Among 14 crystals of space group R-3m, we want one whose elastic constant C11 comes to 155 GPa, within 10 GPa. Calculations run one candidate at a time with PBE in the unnamed plane-wave code.

We already have the volume per atom for all candidates from earlier calculations. Here they are:

```
candidate	volume per atom (Å³)
Sc3In2N5	12.1
Al4Ni3Ag	13.6
Sc2CN	12.2
Al2AsP	17.4
MnO	10.9
LiBiTe2	30.0
KBiTe2	38.0
AgBiO2	19.0
MgTl2As2	27.8
InAlN2	10.7
ScGaN2	10.6
NaBiTe2	33.7
Sc3GaN4	11.0
Mg3Zn2O5	9.8
```

For crystals of space group R-3m, earlier calculations suggest that the volume per atom and the elastic constant C11 tend to move in opposite directions: a larger volume per atom mostly means a lower elastic constant C11. That guides which candidate to try.

We start with Mg3Zn2O5, which gives an elastic constant C11 of 291 GPa.

The result is too high, so the next volume per atom should be larger. Al2AsP has 17.4 Å³. It gives 153 GPa.

With that, the crystal we were after is found, after two runs.